### Search among films that contain antimony for a given ionisation energy

Among 12 films that contain antimony, we look for one with an ionisation energy of 5.61 eV, to within 0.03 eV. Candidates are calculated one after another with r2SCAN in VASP.

The following table lists the mean nearest-neighbour distance of each candidate, known from earlier calculations.

```
candidate	crystal structure	film	mean nearest-neighbour distance (Å)
GaInSb2(11-20)	R3m	9.1 Å	2.6971
Ga2In2SbAs3(010)	Cm	6.3 Å	2.5341
GaInSbP(11-20)	P3m1	4.2 Å	2.4307
SrCuSb(11-20)	P6_3/mmc	4.5 Å	2.6793
In5Sb3P2(100)	Imm2	8.9 Å	2.6268
Al4GaSb2As3(11-20)	R3m	8.3 Å	2.4824
Al5SbAs3P(010)	Cm	8.1 Å	2.4173
InAlSb2(11-20)	R3m	9.0 Å	2.7069
Ga3In2SbAs4(11-20)	R3m	4.2 Å	2.4647
AlBSb2(11-20)	R3m	8.0 Å	2.3699
B3Sb2As(100)	Imm2	3.6 Å	2.0564
AlIn2Sb2As(010)	Imm2	6.6 Å	2.6707
```

Among films that contain antimony, a larger mean nearest-neighbour distance has mostly gone with a lower ionisation energy in earlier results. The search uses this as a guide. The search begins with GaInSb2(11-20), which gives 4.78 eV. Too low. Next is a crystal with a smaller mean nearest-neighbour distance, namely Al5SbAs3P(010) (2.4173 Å), which gives 5.59 eV. The tolerance is met, and the search ends with this crystal.